The question here is which of 12 sheets that contain tellurium reaches an interlayer binding energy of 0.44 J/m², within 0.01 J/m². Candidates are calculated one after the other with rev-vdW-DF2, using VASP 6.6.1. Previous calculations provide the layer spacing of each candidate. They are summarised in the table below.

| candidate | form | layer spacing (Å) |
|---|---|---|
| GeBi2Te3Se | parallel, Te over Bi | 14.2177 |
| SnBiSbTe4 | turned 180°, Te over Sb | 14.1589 |
| SnSb2Te4 | turned 180°, Te over Sb | 14.0714 |
| Cr2TeSe2 | turned 180°, Te over Cr | 9.3193 |
| PbSb2Te4 | parallel, Te over a deeper Te | 13.9737 |
| CoTe2 | parallel, Te over Te | 6.0109 |
| NbTeSe | turned 180°, Se over a hollow | 6.5328 |
| Bi2Te2Se | parallel, Te over Se | 11.1552 |
| WTeS | parallel, S over Te | 7.2451 |
| PtTe | turned 180°, Te over Pt | 7.0444 |
| GeSb2Te3S | parallel, Te over Te | 14.5208 |
| CdSiTe2Se | parallel, Te over Si | 10.3603 |

Within sheets that contain tellurium, previous results show an opposite trend between the two properties: as the layer spacing increases, the interlayer binding energy mostly decreases. The next candidate is chosen with this in mind.

The search starts with GeBi2Te3Se, whose interlayer binding energy turns out to be 0.30 J/m².

That is below the target. The next candidate therefore has a smaller layer spacing: Cr2TeSe2, at 9.3193 Å, which gives 0.35 J/m².

The last result is too low, so a crystal with a smaller layer spacing is next: NbTeSe, whose layer spacing is 6.5328 Å. It gives 0.45 J/m².

It matches the target of 0.44 J/m², so the search ends here.